Which of 13 crystals of space group Pnma has a formation energy of -1.8893 eV/atom, within 0.0800 eV/atom? Calculations with PBEsol in VASP are run for one candidate at a time.

The table below lists the mean nearest-neighbour distance for each candidate. These values come from earlier calculations.

| candidate | mean nearest-neighbour distance (Å) |
|---|---|
| AlHO2 | 1.37 |
| InPd2 | 2.72 |
| VCdO3 | 1.98 |
| CoNiSi | 2.28 |
| CrP | 2.28 |
| HfTaSi | 2.63 |
| Ba2SiO4 | 1.93 |
| YNi | 2.66 |
| TiPtSi | 2.46 |
| LaScSe3 | 2.71 |
| LiCdPO4 | 1.73 |
| CuSO4 | 1.56 |
| HfRuSi | 2.54 |

Among crystals of space group Pnma, the mean nearest-neighbour distance and the formation energy mostly rise together, according to earlier results. The search uses this relation. YNi is calculated first. The result is -0.4274 eV/atom. Too high a value calls for a smaller mean nearest-neighbour distance. The candidate Ba2SiO4, with 1.93 Å, is calculated next and gives -3.0652 eV/atom. Since the result is too low, a candidate with a larger mean nearest-neighbour distance is chosen. HfRuSi has a mean nearest-neighbour distance of 2.54 Å and gives -0.9502 eV/atom. Since the result is too high, a candidate with a smaller mean nearest-neighbour distance is chosen. VCdO3 has a mean nearest-neighbour distance of 1.98 Å and gives -1.9042 eV/atom. With this result the sought crystal is found. The search is complete.